For LuSi2 (P6/mmm) we are looking for the biaxial strain in the (0001) plane that gives a density of 6.90 g/cm³, with a tolerance of 0.01 g/cm³. The calculations use PBE in GPAW. The settings we can run are 0, +0.5, +1 and +1.5 %, and those are the only ones available to us.

The first run is at 0 %, and it gives 6.98 g/cm³. The result is too high. It helps to recall that stretching a crystal usually lowers its density. Following that, we try +0.5 %, which gives 6.94 g/cm³. Putting a straight line through the last two results puts the target at roughly +1.00 %. The closest setting is +1 %, and there we get 6.90 g/cm³. This is close enough to 6.90 g/cm³, and we can stop after three runs.